Using UPET 0.3.1 with PET-OMAD-S, we calculate the density of 9 crystals of space group Amm2 that contain nitrogen one at a time, until one reaches 4.9 g/cm³ within 0.3 g/cm³. The candidates and their known mean atomic masses are as follows.

```
candidate  mean atomic mass (u)
In4Sb3N                     105
GaB3P2N2                     24
GaB3As2N2                    35
TaW2CN2                      98
NbW2CN2                      83
YSc3In2N6                    45
Al2GaInN4                    37
ZrHfTi2N2                    66
VW2CN2                       76
```

Earlier results for crystals of space group Amm2 that contain nitrogen show that those with a higher mean atomic mass mostly have a higher density. This guides the choice of candidates.

First up is NbW2CN2: 13.3 g/cm³. With the result too high, we turn to GaB3P2N2, which has a lower mean atomic mass (24 u). Result: 3.8 g/cm³. A straight line through the last two results puts the target at a mean atomic mass of about 31 u. Of the candidates left, GaB3As2N2 comes nearest with 35 u, and it gives 5.1 g/cm³. That matches the target of 4.9 g/cm³, and the search among crystals stops here.